This section looks at the density of LiTi2O4 (spinel). We look for the biaxial strain in the (001) plane where it equals 3.72 g/cm³, within 0.01 g/cm³. All runs use PET-MAD-S 1.6 in UPET 0.3.1. Only the following settings are possible for the runs: 0, +1.5, +3 and +4.5 %.

We begin with a run at 0 %. It gives 3.78 g/cm³. The result was too high, so the setting had to change. From physics, stretching a crystal usually lowers its density. This points to +3 %, which gave 3.67 g/cm³. Fitting a straight line to the last two runs, we expect the target at about +1.6 %. We run at +1.5 %, as close as we can get. The result is 3.72 g/cm³. This is within the tolerance of the target, so the search ends.